Cr3Mo3Si2 (R32): search over strain along [0001] under uniaxial stress for a target volume per atom

Task: find the strain along [0001] under uniaxial stress at which the volume per atom of Cr3Mo3Si2 (R32) reached 13.267 Å³, within 0.020 Å³. Calculations were run with PBE in Quantum ESPRESSO 7.5. Settings available for the runs: -3, -1.5, 0, +1.5 and +3 %. Nothing in between could be run.

A first calculation at 0 % gave 13.186 Å³. Result too low. Because stretching a crystal usually gives it more volume, the search moved to +3 %, which returned 13.364 Å³.

From a straight line through the last two points, the target lay at about +1.4 %. At +1.5 %, the nearest available setting, the result was 13.274 Å³. The search ended here, since the result was inside the tolerance. Total: three runs.